At which biaxial strain in the (0001) plane does CdPbSeS (R3m) attain a volume per atom of 25.41 Å³, within a tolerance of 0.10 Å³? Calculations with rev-vdW-DF2 in VASP 6.6.1 are used to answer this. Runs can be carried out at -1.5, 0, +1.5 and +3 % only.

An initial calculation at 0 % yields 24.72 Å³. At this stage the result is too low. It is known that stretching a crystal usually gives it more volume. The search therefore moves to +3 %, where the calculated value is 25.69 Å³. From the last two points, a linear estimate puts the target at roughly +2.1 %. Using +1.5 %, the nearest available setting, the calculation gives 25.20 Å³. The workflow reports no setting within the tolerance. The target of 25.41 Å³ falls between the results for the adjacent settings +1.5 % and +3 %. The smaller deviation occurs at +1.5 %, which gives 25.20 Å³, and a straight-line interpolation between the two results reaches the target at about +2.1 %.